### Crystals that contain iodine: selection by density

For 12 crystals that contain iodine, the question is which one reaches a density of 3.6 g/cm³ within 0.1 g/cm³. One candidate after another is calculated with PET-OMAD-S, using UPET 0.3.1.

The mean atomic mass is already known for every candidate and is listed below.

| candidate | structure | mean atomic mass (u) |
|---|---|---|
| Ba4ICl7 | Pm | 77 |
| CsRbTiI3Br3 | C2 | 99 |
| CdSnSbI | Pmmn | 120 |
| Cs3Rb3IBr2Cl3 | Cmm2 | 87 |
| Na4I3Cl | Pm-3m | 64 |
| SrCaSbI | Pmmm | 94 |
| Ca4SiI3Br | P-43m | 72 |
| SrBiIO2 | Cmcm | 91 |
| CsRbGeI5Br | Imm2 | 112 |
| CsNa3I4 | Pm-3m | 89 |
| TlBiI4 | Cmmm | 153 |
| K2AgBiI6 | Fm-3m | 116 |

Guided by earlier results for crystals that contain iodine, in which a higher mean atomic mass mostly came with a higher density, the search picks its candidates accordingly.

For the first candidate, Ca4SiI3Br, the density comes out as 3.0 g/cm³. The value is below the target. Moving to a higher mean atomic mass, the search turns to CsNa3I4 (89 u), which gives 3.6 g/cm³. The result matches the target of 3.6 g/cm³ within the tolerance, so this is the crystal that was looked for.